## Finding a crystal with a given estimated Vickers hardness among crystals of space group P-43m

I search 11 crystals of space group P-43m for an estimated Vickers hardness of 12 GPa, within 1 GPa, calculating each candidate in turn with PBEsol in VASP 6.6.1.

The bulk modulus of each candidate is known from earlier calculations and is listed below.

```
candidate  bulk modulus (GPa)
Ga4PN3                  146.6
Al4PN3                  155.8
Ga4Sb3P                  57.5
AlB3N4                  317.3
Si3SnC4                 196.3
In3BP4                   82.1
Al4AsN3                 146.9
GaB3N4                  315.9
Sn5C3                    89.7
In4AsN3                 103.7
Ga3BP4                   99.5
```

The choice follows what earlier results show for crystals of space group P-43m, namely that the estimated Vickers hardness tends to rise with the bulk modulus. First I calculate Si3SnC4 and get 22 GPa. That is too high, so I take a crystal with a lower bulk modulus next: In4AsN3, whose bulk modulus is 103.7 GPa. It gives 6 GPa. From the last two results, a linear estimate puts the target at a bulk modulus of about 138.4 GPa. Among the remaining crystals, Ga4PN3 is closest with 146.6 GPa. It gives 12 GPa. This is the crystal I was looking for, so the search ends here.